# How the in-plane stress of Al2Ga3InAs6 (P3m1) responds to biaxial strain in the (11-20) plane

The target is an in-plane stress of −0.58 GPa for Al2Ga3InAs6 (P3m1), with a tolerance of 0.10 GPa. The setting varied is the biaxial strain in the (11-20) plane. Each run uses PET-OMAD-S in UPET. Runs were possible only at the settings -1, -0.5, +0.5 and +1 %.

At +1 %, the calculation yields 1.24 GPa.

The value obtained so far is too high. Since more stretching needs more tensile stress, the search moves to −0.5 %. This run gives −0.64 GPa.

This value meets the target of −0.58 GPa within the tolerance. The search is complete.